## Ca2Zn2SeS3 (P3m1): finding the thickness of a film with (11-20) faces that gives the wanted ionisation energy

The task is to find the thickness of a film with (11-20) faces that brings the ionisation energy of Ca2Zn2SeS3 (P3m1) to 5.034 eV, within 0.030 eV. Calculations with PBE in VASP 6.6.1 answer it. At present the workflow accepts just the settings 4.2, 6.3, 8.3 and 10.4 Å.

We begin with a run at 6.3 Å, which gives 5.208 eV. We are above the target, but one result cannot show the direction. A second run at 4.2 Å gives 5.578 eV. We moved the wrong way. A run on the other side, at 8.3 Å, gives 5.160 eV. The last step goes the right way but not far enough, so we continue to 10.4 Å. It gives 5.038 eV. The value is close enough to 5.034 eV, so no further runs follow.